Our task is to find a crystal. It should have a band gap of 3.517 eV, within 0.100 eV. The candidates are 14 crystals that contain hafnium, and we calculate them one by one with BLYP in Quantum ESPRESSO 7.5. Before these calculations, the structures were relaxed. The method used for that step was PBEsol.

Before starting, look at the mean atomic mass. The table gives it for all candidates.

| candidate | mean atomic mass (u) |
|---|---|
| SrHfAl2O6 (I-42m) | 41.6 |
| HfTi2CN2 (C2/c) | 52.4 |
| Cs2HfTiBr6 (P-3m1) | 97.2 |
| HfAl2PbO6 (I-42m) | 53.6 |
| ZrHfO4 (R-3m) | 55.6 |
| Zr2Hf3W3C4 (P3m1) | 109.8 |
| Cs2HfVBr6 (P-3m1) | 97.5 |
| KLaHfSnO6 (F-43m) | 57.1 |
| Hf2SiGe3N8 (Cm) | 51.1 |
| HfTi2Pb3O9 (Pmm2) | 69.3 |
| CaHf2PbO6 (Pmm2) | 70.0 |
| HfMo2N3 (P-3m1) | 68.7 |
| Ba2HfPbO6 (P4/mmm) | 75.6 |
| HfWN2 (P-3m1) | 97.6 |

Earlier results for crystals that contain hafnium show a trend. Those with a higher mean atomic mass mostly have a smaller band gap. We use this to guide our choice. The first candidate is Cs2HfTiBr6. Its band gap comes out as 0.000 eV. The value lies below the target. The next candidate should have a lower mean atomic mass. Hf2SiGe3N8 has 51.1 u, and it gives 1.274 eV. The target is higher than this. We move to a crystal with a lower mean atomic mass. That is SrHfAl2O6, at 41.6 u. The result is 3.447 eV. Here we have found the crystal we were looking for. No more candidates need checking.